**Determination of the pressure at which Na2YAuCl6 (Fm-3m) attains a prescribed band gap**

For Na2YAuCl6 (Fm-3m), the pressure is sought at which a band gap of 3.19 eV is obtained, with a tolerance of 0.02 eV. All runs were carried out with HSE06 in Quantum ESPRESSO 7.5. Structural relaxation was carried out with PBE before the calculations reported here. The set of settings for which runs are possible is limited to 0, 2, 4 and 6 GPa.

Starting at 2 GPa, the calculation yields 3.08 eV. A second run is required because the first value lies below the target and a single point does not indicate the direction. At 6 GPa, 2.85 eV is obtained.

The last two runs define a straight line that meets the target near 0.1 GPa. The closest setting that can be used is 0 GPa, which gives 3.20 eV. The result therefore agrees with the target of 3.19 eV within the tolerance, so no further runs were made. In total, three runs were required.